Which biaxial strain in the (001) plane gives Si5GeSnC5 (Cm) an in-plane stress of 2.00 GPa, within 0.40 GPa? We address this with r2SCAN calculations in the unnamed plane-wave code. Calculations are available only at -2, -1, +1 and +2 %.

The first run, at +2 %, gives 3.59 GPa.

The current result is too high. It is known that more stretching needs more tensile stress. This points to +1 %, which yields 1.87 GPa.

With this result inside the tolerance, the search stops.

The exact value 2.00 GPa corresponds to roughly +1.08 %, by interpolation between the runs.